The task in this exercise is to find the biaxial strain in the (010) plane that brings the volume per atom of SeS2 (C2) to 24.06 Å³, to within 0.04 Å³, using PBE+D3(BJ) as implemented in the unnamed code. Calculations are available only at the following settings: -2, -1, 0, +1 and +2 %.

To start, we try 0 %, which gives 23.73 Å³. Recall that stretching a crystal usually gives it more volume. The value so far being too low, the next run takes +1 %, and the result is 23.91 Å³. Drawing a straight line through the last two points gives an estimate of about +1.8 %. We run the nearest setting, +2 %, and get 24.08 Å³. With this result inside the tolerance, the search ends after three runs.